Problem: find the strain along [100] under uniaxial stress at which the band gap of Li2Al2SiGe3O12 (P1) reaches 5.499 eV within 0.004 eV. The band gap is calculated with HSE06@PBE in GPAW. Before the calculations reported here, each structure was relaxed using PBE. Calculations are available only at the following settings: -1.6, -0.8, 0, +0.8 and +1.6 %.

A first calculation at +1.6 % returns 5.417 eV. With 0 %, the next run gives 5.474 eV. This setting was chosen because the first run, made at the outermost available setting, gave a value below the target, which leaves settings on one side only. The linear estimate based on the last two runs is −0.70 %. At −0.8 %, the nearest setting available, the result is 5.489 eV. A straight line through the last two runs reaches the target at about −1.33 %. The nearest available setting is −1.6 %, which gives 5.498 eV. The result lies within the tolerance, so the search ends here.